# InSb (zinc blende): adjusting share of In replaced by Al to reach a set volume per atom

This search aimed to find the share of In replaced by Al that brings the volume per atom of InSb (zinc blende) to 29.58 Å³, within 0.30 Å³. All runs used MS2 in VASP. Runs were only possible at 0, 25, 50, 75 and 100 %.

The first run, at 0 %, gave 34.61 Å³. After the first run at the end of the range gave too high a value, the only settings left were on one side of it. We ran 50 % next. The result was 31.84 Å³.

Following a straight line through the last two points, the target should be reached near 91 %. We used 100 %, the nearest available setting, and obtained 29.43 Å³. It lay within the tolerance, and the search stopped there.

The runs described above are collected in the following table, in the order they were made.

\begin{tabular}{lr}
\hline
share replaced (\%) & volume per atom (Å³) \\
\hline
0 & 34.61 \\
50 & 31.84 \\
100 & 29.43 \\
\hline
\end{tabular}